Selecting from crystals of space group R-3m by minimum direct gap

Which of the 12 crystals of space group R-3m reaches a minimum direct gap of 1.11 eV, within 0.07 eV? To answer this, LAK calculations in VASP are run for one candidate at a time. Relaxation of the crystal structures had been done beforehand with PBEsol.

The following table gives the mean atomic mass of each candidate, which is already known.

```
candidate   mean atomic mass (u)
Ca2SbI                        82
CdPb3Te4                     156
AlIn3Cd2O8                    52
ScGaN2                        36
ScTlSe2                      102
K4TaAlCl12                    44
Mg5TeS4                       38
KNaI2O8                       37
GaN                           42
CdPb3Se4                     131
Pb2TeS                       144
CdPb3S4                      108
```

In earlier results for crystals of space group R-3m, the minimum direct gap is mostly smaller where the mean atomic mass is higher. This is used to choose the next candidate. The search opens with KNaI2O8, which gives 2.94 eV. With the result too high, Pb2TeS is chosen for its higher mean atomic mass of 144 u. It yields 1.10 eV. This crystal is the one the search was looking for, found after two runs.